### Finding the share of Ga replaced by Al that gives Ga3InO6 (R3) the wanted volume per atom

Our goal here: a volume per atom of 10.817 Å³ for Ga3InO6 (R3), within 0.060 Å³, by choosing the right share of Ga replaced by Al. All runs are done with PBE in VASP. The available settings are 0, 33.3, 66.7 and 100 %. Nothing in between can be computed.

The first setting is 100 %, which gives 9.736 Å³. The first run, at the outermost setting, gave a value that is too low. With that, the search can only move in one direction. Next comes 33.3 %, with a result of 10.433 Å³. The last step went the right way but not far enough, so we go further, to 0 %. That gives 10.837 Å³. This value is close enough to the target, and we stop after three runs.